Question: which pressure gives HfO2 (Pca2_1) a density of 10.37 g/cm³, to within 0.02 g/cm³? Runs with the unnamed code at the PBE level settle it. The possible settings are -2, -1, 0, 0.3, 1.5, 1.8, 3, 4.2, 5, 30, 45 and 60 GPa, and no others.

At 0 GPa, the starting value is 10.21 g/cm³.

0.3 GPa is run next, because the value is too low and pressure raises the density. It gives 10.23 g/cm³.

Right direction, too short a step. Going on to 1.5 GPa gives 10.29 g/cm³.

From a straight line through the last two runs, the estimate is 3.10 GPa. The run at 3 GPa, nearest to it, gives 10.36 g/cm³.

The result is within tolerance, which ends the search after four runs.